The task is to find, among 13 crystals of space group Cm that contain sulfur, a crystal with a longitudinal speed of sound of 3.086 km/s to within 0.060 km/s. Each candidate is calculated in turn with PBEsol in the unnamed code.

The mean atomic mass is already known for every candidate and is listed in the table below.

| candidate | mean atomic mass (u) |
|---|---|
| ZnHg3Te2SeS | 129 |
| Mg2ZnHgTe3S | 91 |
| CdCu2SnSeS3 | 67 |
| CuAg2Se2C3SN3 | 46 |
| AlGa3Te2S4 | 62 |
| Zn3Ga3SbAs2S3 | 64 |
| Zn2AlAgSeS3 | 55 |
| CdAg2SnTe3S | 108 |
| CdAg2PbTeS3 | 95 |
| Mg2Cd2Te3S | 86 |
| Na3Y3Se5S | 64 |
| CdHgS2 | 94 |
| Mg2Cd2TeS3 | 62 |

Since earlier results for crystals of space group Cm that contain sulfur show a higher mean atomic mass mostly accompanying a lower longitudinal speed of sound, the search among them relied on this tendency. The search starts with Mg2ZnHgTe3S, for which the longitudinal speed of sound is 3.547 km/s. The result is above the target, so CdAg2SnTe3S, with a higher mean atomic mass of 108 u, is calculated next and gives 3.325 km/s. A linear estimate from the last two results places the target near a mean atomic mass of 126 u, so we take ZnHg3Te2SeS, the closest remaining candidate at 129 u, which yields 3.082 km/s. Since this result lies within the tolerance, the crystal is the one sought, and no further candidates were needed.